Searching among cobalt-doped crystals that contain oxygen for a crystal with a given gap between filled and empty levels

The task is to pick from 10 cobalt-doped crystals that contain oxygen one whose gap between filled and empty levels is 0.13 eV, to within 0.03 eV. I run PBE calculations in VASP 6.6.1 for one candidate after another. Earlier calculations give the change in volume per atom of each candidate, as listed below.

| candidate | crystal structure | defect | change in volume (%) |
|---|---|---|---|
| BiFeO3 | R3c | Co-doped, cell of 30 atoms | −0.7 |
| LiRhO2 | Fd-3m | Co-doped, cell of 32 atoms | 0.8 |
| BaHfFe2O6 | R3 | Co-doped, cell of 30 atoms | −0.5 |
| MgCO3 | R-3c | Co-doped, cell of 40 atoms | −0.1 |
| LaFe2BiO6 | R3 | Co-doped, cell of 30 atoms | −0.8 |
| ZnAl2O4 | spinel | Co-doped, cell of 28 atoms | −0.1 |
| NaLi7O4 | P-43m | Co-doped, cell of 48 atoms | −0.9 |
| InFeO3 | R32 | Co-doped, cell of 40 atoms | −0.3 |
| Li2ZrMoO6 | R3 | Co-doped, cell of 40 atoms | −0.1 |
| Cu2O | Pn-3m | Co-doped, cell of 24 atoms | −0.1 |

In earlier results for cobalt-doped crystals that contain oxygen, the gap between filled and empty levels is mostly larger when the change in volume per atom is larger. This tells me which candidate to try.

My first choice is Co-doped Li2ZrMoO6, which gives 0.34 eV. The result is above the target. Next I try Co-doped InFeO3, whose change in volume per atom is smaller (−0.3 %), and obtain 0.12 eV. This crystal is the answer, and I need no further candidates.